The question was which of 9 crystals of space group C2/m had a minimum direct gap of 3.597 eV, within 0.100 eV. The minimum direct gap was calculated for one candidate at a time with LDA in CP2K. Values of the volume per atom for all candidates came from earlier calculations and are shown below.

```
candidate   volume per atom (Å³)
Mg5ZnO6                      9.3
Si3Ge                       20.1
SiGe                        20.6
BiI                         38.4
AlGaO3                       9.8
ScGaCu2O4                   11.5
BiSbS3                      23.2
Mg6ZnGeSe8                  20.1
Si                          20.3
```

For crystals of space group C2/m, a larger volume per atom had mostly coincided with a smaller minimum direct gap in earlier results, so candidates were selected with this in mind.

The search began with BiI, which gave 0.416 eV. The result was too low. A candidate with a smaller volume per atom was therefore chosen, Mg6ZnGeSe8 at 20.1 Å³, and it gave 1.295 eV. As the result lay below the target, Mg5ZnO6 was taken next for its smaller volume per atom of 9.3 Å³, and it gave 3.527 eV. This crystal met the target within the tolerance, which concluded the search after three runs.